Shear strain between [010] and [100] required for a target band gap in AlGa2In3P6 (Pm)

For AlGa2In3P6 (Pm), the shear strain between [010] and [100] is varied until the band gap is within 0.01 eV of 1.28 eV. The runs use rSCAN in GPAW. The crystal structures were relaxed with r2SCAN before these calculations. The available settings are limited to 0, +2.25, +4.5 and +6.75 %.

The initial run is at 0 %. It gives 1.56 eV.

The first run used the setting at one end of the range. Its value was too high. Only settings on one side are left, so +2.25 % is next. It gives 1.53 eV.

The last step went the right way but not far enough, so the next run is at +6.75 %. It gives 1.28 eV.

With this result the target of 1.28 eV is met within the tolerance, after three runs in total.